## Locating a desired ionisation energy among films with (100) faces

To find a crystal with an ionisation energy of 4.594 eV (tolerance 0.070 eV) among 9 films with (100) faces, we calculated candidates individually with vdW-DF-C09 in SIESTA 5.4.2. The crystal structures used here had previously been relaxed with PBE.

Values of the band gap from earlier calculations are available for all candidates and are collected in the table below.

```
candidate       crystal structure             film  band gap (eV)
ZrHfO4(100)                 I-4m2            6.0 Å           3.51
AlGa2As3(100)                Imm2           10.2 Å           0.88
CdSn2O3(100)                 C2/m           13.7 Å           1.24
Sr2ZrTiO6(100)               I4/m            8.5 Å           2.86
Cs2S3(100)                 Cmc2_1            7.8 Å           1.78
Al3AsP2(100)                I-4m2            7.9 Å           1.24
BaSrHf2O6(100)              I-42m           11.7 Å           3.67
Ge3Sn2(100)                  C2/m  6.2 Å, H-capped           1.15
BaFe2P2O8(100)                P-1            8.1 Å           0.31
```

Earlier results for films with (100) faces show that those with a larger band gap mostly have a higher ionisation energy, and this trend guided the choice of candidates.

For Sr2ZrTiO6(100), the first candidate, the calculated ionisation energy is 5.866 eV. Being too high, the value calls for a smaller band gap. For Ge3Sn2(100), with 1.15 eV, the result is 4.792 eV. Assuming a linear relation between the last two points, the target corresponds to a band gap of roughly 0.83 eV. Among the candidates left, AlGa2As3(100) is closest at 0.88 eV, and it yields 5.043 eV. Against the expected trend, AlGa2As3(100) moved the result further from the target. Since the band gap does not account for everything, we continued. Next, BaFe2P2O8(100) was chosen for its smaller band gap of 0.31 eV, since the previous value was too high. It yields 4.561 eV. With this result within the tolerance, the crystal meets the target of 4.594 eV, and no further candidates were examined.